### Finding the wanted maximum zone-centre phonon frequency without LO shift among crystals of four elements

Using SevenNet-0 in SevenNet, we calculate the maximum zone-centre phonon frequency without LO shift of 11 crystals of four elements one at a time until one lies within 10.00 cm⁻¹ of 274.35 cm⁻¹.

For guidance we use the mean atomic mass, which is known for all candidates:

| candidate | mean atomic mass (u) |
|---|---|
| CoNiRuSi6 (I4mm) | 43.0 |
| AlInSbAs (Pm) | 84.6 |
| Zr3Co3Si2Ge (P-62m) | 64.4 |
| La2VCrO6 (P4/mmm) | 47.7 |
| AlGa3InSb5 (Imm2) | 96.0 |
| NiPdSiGe (Pmm2) | 66.5 |
| YMgAuPb (F-43m) | 129.3 |
| BaNaNb2O6 (P4/mmm) | 44.2 |
| MgZnCo2F10 (C2) | 28.4 |
| ZrTi2Ge3O9 (P4/mmm) | 36.6 |
| TaW3Si7Ge (Imm2) | 83.5 |

Earlier results for crystals of four elements suggest a rule. Those with a higher mean atomic mass mostly show a lower maximum zone-centre phonon frequency without LO shift, and this steers the choice.

Starting with Zr3Co3Si2Ge, we get 321.70 cm⁻¹. The result exceeds the target. We pick a crystal with a higher mean atomic mass, NiPdSiGe at 66.5 u, and obtain 277.53 cm⁻¹. This crystal meets the target of 274.35 cm⁻¹, and the search stops here.